### Screening point defects in crystals that contain nitrogen for a target defect formation energy

We go through 12 point defects in crystals that contain nitrogen one at a time, computing the defect formation energy with r2SCAN in VASP, until one lands within 0.40 eV of 5.45 eV. For each candidate, the maximum shift of a host atom is already known from earlier calculations. The table collects these values.

| candidate | crystal structure | defect | max. shift of a host atom (Å) |
|---|---|---|---|
| Nb2CN | Imma | N-on-C antisite (site 2 of 2), cell of 32 atoms | 0.08 |
| TiTaCN | R3m | C vacancy, cell of 27 atoms | 0.15 |
| Zr2HfTiN4 | Pmm2 | N vacancy (site 1 of 4), cell of 31 atoms | 0.08 |
| Zr2Ti2CN3 | R3m | N vacancy (next to 3 Ti and 3 Zr), cell of 31 atoms | 0.10 |
| TaNb3N4 | P-6m2 | Nb vacancy (site 2 of 2), cell of 31 atoms | 0.07 |
| Ta3Nb2CN4 | P3m1 | N-on-C antisite, cell of 40 atoms | 0.01 |
| Si3N4 | I-43d | Li interstitial, cell of 29 atoms | 0.34 |
| YScAl2N4 | P2/m | Y vacancy, cell of 31 atoms | 0.15 |
| Nb3CN2 | P-6m2 | N-on-C antisite, cell of 24 atoms | 0.01 |
| Zr2Hf2N3 | R3m | Hf vacancy (3-fold site), cell of 27 atoms | 0.12 |
| ScInN2 | Pmc2_1 | Sc vacancy, cell of 31 atoms | 0.63 |
| TiMoN | P3m1 | N vacancy, cell of 26 atoms | 0.08 |

Within point defects in crystals that contain nitrogen, earlier results show that a larger maximum shift of a host atom mostly means a higher defect formation energy. The search relies on this rule for these crystals only. We start with the Sc vacancy in ScInN2 and get 10.17 eV. Too high. We pick the C vacancy in TiTaCN with a smaller maximum shift of a host atom of 0.15 Å and obtain 1.63 eV. Linear estimate: a maximum shift of a host atom of about 0.36 Å. Nearest remaining candidate: the Li interstitial in Si3N4 (0.34 Å). Result: 4.70 eV. End of search: three runs give no match. Going by the rule and the results, the wanted crystal needs a maximum shift of a host atom from 0.34 Å to 0.63 Å. The remaining candidates all lie outside that window, and the Li interstitial in Si3N4 comes closest with 4.70 eV.